At what strain along [0001] under uniaxial stress does the volume per atom of V2CN (P-3m1) reach 8.68 Å³, to within 0.01 Å³? This question is addressed here by calculations with PBEsol in VASP. The set of settings at which calculations were possible is limited to -2, -1, 0, +1 and +2 %.

At 0 %, the initial run yields 8.74 Å³. The search has so far produced a value that is too high. As stretching a crystal usually gives it more volume, the next run is made at −1 %, which returns 8.71 Å³. A straight line through the preceding two runs meets the target at approximately −2.0 %. Since −2 % is the nearest setting available, the calculation is made there, giving 8.67 Å³. The target is thus reached within the tolerance, and the search ends here.